To find which of 14 films that contain arsenic reaches an ionisation energy of 4.391 eV within 0.050 eV, the ionisation energy is calculated for one candidate after another with HSEsol in VASP. The crystal structures had been relaxed beforehand with PBEsol. Candidates and their band gap, from prior calculations:

```
candidate	crystal structure	film	band gap (eV)
As3P(10-11)	R-3m	5.4 Å	0.503
In2AsP(110)	–	9 Å, P at the surface	1.544
MgSiAs2(110)	I-42d	8.4 Å	1.489
Cd2Ge2BiAs3(110)	–	8 Å, Bi at the surface	0.848
In3SbAsP(11-20)	P3m1	8.7 Å	1.507
AlGa2SbAs2(010)	Imm2	8.3 Å	1.331
CdGeAs2(110)	–	8 Å, As at the surface	1.137
In3As2P(110)	C222_1	11.4 Å	1.503
In4AsP3(11-20)	–	10 Å, As at the surface	1.509
In20Sb2As3P15(11-20)	–	10 Å, Sb at the surface	1.449
Sr2Zn2SbAsF2(100)	–	8 Å, Sb at the surface	1.086
SrCd2As2(0001)	P-3m1	22.0 Å	0.956
AlGaInAs3(11-20)	P3m1	4.1 Å	2.313
Ga2In2SbAsN2(11-20)	–	7 Å, Sb at the surface	0.437
```

For films that contain arsenic, previous results link a larger band gap to a higher ionisation energy in most cases, which informs the next choice. The search starts with MgSiAs2(110), which gives 5.673 eV. This is too high, so the next candidate has a smaller band gap: As3P(10-11), with 0.503 eV. It gives 4.417 eV. The target value 4.391 eV is met by this crystal, and the search stops.